The task is to find the biaxial strain in the (001) plane at which the in-plane stress of Na2LiS3 (Amm2) reaches −0.7 GPa, within 0.1 GPa. Calculations with PBEsol in VASP answer it. Only -2, -1, +1 and +2 % can be used. Other settings are not available for runs.

The first run is at +1 %. It gives 0.6 GPa.

So far the result is too high. Since more stretching needs more tensile stress, the search moves to −2 %. That run gives −1.5 GPa.

A linear estimate from the last two runs points to about −0.9 %. The closest setting that can be used is −1 %. The result there is −0.7 GPa.

The result meets the target of −0.7 GPa within the tolerance. The search stops after three runs.